Worked solution: matching the volume per atom of Sr2TiO4 (I4/mmm) by choice of strain along [100] under uniaxial stress

Here I determine the strain along [100] under uniaxial stress at which Sr2TiO4 (I4/mmm) reaches a volume per atom of 12.860 Å³, within 0.010 Å³, by calculation with LDA in Quantum ESPRESSO. The settings available to me are -1, 0, +1 and +2 %, and nothing in between.

The first run, at +2 %, gives 13.080 Å³. The result is too high. I know that stretching a crystal usually gives it more volume, so the next setting is +1 %. It gives 13.006 Å³. The straight line through the last two runs crosses the target at about −1.0 %. I therefore calculate at −1 %, the nearest setting, which yields 12.861 Å³. With this I have met the target of 12.860 Å³ after three runs.